We are looking among 10 sheets that contain boron for one with a minimum direct gap of 0.65 eV, give or take 0.10 eV. Candidates are calculated one by one with rev-vdW-DF2 in VASP.

For each candidate, the mean nearest-neighbour distance from earlier calculations is listed below.

| candidate | form | mean nearest-neighbour distance (Å) |
|---|---|---|
| B2AsN | 2 layers | 1.597 |
| AlBCO | single layer | 1.711 |
| BN | parallel, N over N | 1.449 |
| B2SeC | 2 layers | 1.745 |
| B2O3 | 4 layers | 1.374 |
| BSb | parallel, Sb over B | 2.226 |
| BAs | 4 layers | 1.956 |
| InB2N3 | 3 layers | 1.568 |
| B3P2N | single layer | 1.596 |
| AlB5N6 | single layer | 1.488 |

Earlier work on sheets that contain boron gives a useful rule of thumb: larger mean nearest-neighbour distance, mostly smaller minimum direct gap. That is what steers the next pick. First up is BN, with a minimum direct gap of 4.08 eV. That is too high, so we move to a crystal with a larger mean nearest-neighbour distance: BAs, at 1.956 Å. It gives 0.54 eV. That is too low, so we move to a crystal with a smaller mean nearest-neighbour distance: B2SeC, at 1.745 Å. It gives 2.64 eV. That wraps up the search. Going by the results so far and the rule we used to guide it, the crystal we want should have a mean nearest-neighbour distance between 1.745 Å and 1.956 Å, but none of the untried candidates falls in that range. The closest result was BAs's, at 0.54 eV.